# Formation energy of Rb2InAgBr6 (Fm-3m) as a function of share of Br replaced by Cl

Task: find the share of Br replaced by Cl at which Rb2InAgBr6 (Fm-3m) has a formation energy of -1.3751 eV/atom, within 0.0080 eV/atom. The runs use revPBE+D3(BJ) in CP2K 2026.2. The available settings are 0, 16.7, 50, 83.3 and 100 %, and no others.

Start at 16.7 %. The result is -1.4028 eV/atom.

Too low. One point cannot show the direction. We try 83.3 % and get -1.5024 eV/atom.

The last step went the wrong way. The next run is at 0 %, on the other side. It gives -1.3800 eV/atom.

This meets the target -1.3751 eV/atom. No further runs are needed.